Strain along [110] under uniaxial stress and the Fermi velocity of ZnNiCu2 (P4/mmm)

At which strain along [110] under uniaxial stress does the Fermi velocity of ZnNiCu2 (P4/mmm) reach 6.157 ×10⁵ m/s, within 0.009 ×10⁵ m/s? Calculations with revPBE in FLEUR answer this. The crystal structures had been relaxed with PBE before these calculations. We can compute results at -0.8, 0, +0.8 and +1.6 %, and at no other setting.

The search begins at 0 %, with a result of 6.228 ×10⁵ m/s. This is too high. One run does not show which way to go. So a second run is made at +1.6 %. It gives 6.341 ×10⁵ m/s.

A linear estimate from the last two runs points to about −1.01 %. We run the closest setting, −0.8 %, and get 6.155 ×10⁵ m/s. This meets the target of 6.157 ×10⁵ m/s within the tolerance. The search ends after three runs.

The table shows the full set of runs in their original order.

| strain (%) | mean Fermi velocity (×10⁵ m/s) |
|---|---|
| 0 | 6.228 |
| 1.6 | 6.341 |
| −0.8 | 6.155 |